To identify which of 8 films with (110) faces reaches an ionisation energy of 6.6 eV, within 0.1 eV, the candidates are calculated in turn with PBE+D3(BJ) in GPAW 26.7.0. The crystal structures had been relaxed beforehand with LDA.

The band gap of each candidate is known from earlier calculations and is listed below.

```
candidate,crystal structure,film,band gap (eV)
SiO2(110),rutile,14.7 Å,3.832
GaSb(110),zinc blende,10.7 Å,0.489
MgO(110),–,"8 Å, Mg at the surface",2.837
Si2N2O(110),Cmc2_1,4.7 Å,3.494
BeSe(110),zinc blende,5.4 Å,3.681
Mg3Cd2O5(110),–,"8 Å, Cd at the surface",0.919
SiS2(110),I-42d,5.7 Å,2.132
ZnSnP2(110),I-42d,7.9 Å,0.652
```

It is known from earlier results for films with (110) faces that the ionisation energy is mostly higher when the band gap is larger. The search is directed accordingly.

1. As the first candidate, MgO(110) is calculated, and its ionisation energy comes out as 5.4 eV.
2. The result falls short of the target, and a candidate with a larger band gap is therefore chosen, namely SiO2(110) (3.832 eV). It yields 7.7 eV.
3. The last two results, joined by a straight line, suggest a band gap of about 3.356 eV. Among those left, Si2N2O(110) (3.494 eV) is closest, and it gives 6.6 eV.

The crystal sought is thus found after three runs.